# Selecting crystals of two elements by their maximum zone-centre phonon frequency without LO shift: a worked example

Which of 13 crystals of two elements has a maximum zone-centre phonon frequency without LO shift of 102 cm⁻¹, within 10 cm⁻¹? The maximum zone-centre phonon frequency without LO shift is calculated for one candidate at a time with PET-OMAD-S in UPET 0.3.1. The following table shows each candidate with its known mean atomic mass.

| candidate | mean atomic mass (u) |
|---|---|
| SiC2 (P-3m1) | 17.37 |
| YHg (CsCl type) | 144.75 |
| Cu3Au (Cu3Au type) | 96.90 |
| BaO (zinc blende) | 76.66 |
| SrPd5 (P6/mmm) | 103.29 |
| ZnHg (WC type) | 132.99 |
| CaHg (CsCl type) | 120.33 |
| Bi4S3 (R-3m) | 133.16 |
| FeTe2 (Pnnm) | 103.68 |
| W2Mo5 (C2/m) | 121.06 |
| Ni3Ge (Cu3Au type) | 62.18 |
| NaBr (rock salt) | 51.45 |
| CsH (rock salt) | 66.96 |

To decide which candidate to try, we use what is known about crystals of two elements. Earlier results show that those with a higher mean atomic mass mostly have a lower maximum zone-centre phonon frequency without LO shift.

First, W2Mo5 is calculated. The result is a maximum zone-centre phonon frequency without LO shift of 243 cm⁻¹.

The value exceeds the target, so a crystal with a higher mean atomic mass comes next. For YHg, with 144.75 u, the result is 100 cm⁻¹.

This matches the target of 102 cm⁻¹ within the tolerance, so this crystal is the one we are looking for.